The search covers 13 crystals of four elements, with the goal of a formation energy of -0.783 eV/atom within 0.080 eV/atom. One candidate at a time is calculated with PBE, run in VASP. For all candidates, the mean atomic mass is known in advance, as shown below.

```
candidate           mean atomic mass (u)
CoNi2WSi8 (P2/m)                    48.7
HfTaCo4Si4 (Cmmm)                   70.8
Sc11VAs4P4 (P4/m)                   48.5
BaGaNi2Si (I4mm)                    70.5
Ti2NbWO8 (Imm2)                     41.7
LuScNi12P7 (P-6)                    54.3
RbLaSn2O6 (P4/mmm)                  55.8
DyY2Mn9Pt2 (C2/m)                   87.5
GdCdHgPt (F-43m)                   166.3
MgZn2CdO4 (R3m)                     41.4
Sc2Ge2Te3S2 (Cm)                    75.8
PrMn2Al2Co (Pmma)                   60.6
TiRuPb2O6 (Pmm2)                    65.9
```

Earlier results for crystals of four elements show that those with a higher mean atomic mass mostly have a higher formation energy. This trend guides the choice of the next candidate.

1. Starting with MgZn2CdO4, we obtain -1.596 eV/atom.
2. The value is below the target. The next candidate therefore has a higher mean atomic mass: Sc2Ge2Te3S2, at 75.8 u, gives -0.780 eV/atom.

This crystal meets the requirement, and the search is complete after two runs.